**TiSiO4 (Cmmm): adjusting biaxial strain in the (010) plane to reach a wanted maximum zone-centre phonon frequency without LO shift**

The aim here is a maximum zone-centre phonon frequency without LO shift of 862 cm⁻¹ for TiSiO4 (Cmmm), accurate to 2 cm⁻¹, and the setting to vary is the biaxial strain in the (010) plane. All runs use PBEsol in VASP. The calculations are limited to a fixed set of settings, namely -2.25, -1.5, -0.75 and 0 %, and no values in between are available.

Starting at 0 %, we find 849 cm⁻¹.

The first run used a setting at one end of the available range, and its value came out too low. Only settings on one side remain, so the next run uses -0.75 %. It gives 862 cm⁻¹.

With this the target of 862 cm⁻¹ is reached within the tolerance, and the search ends after two runs.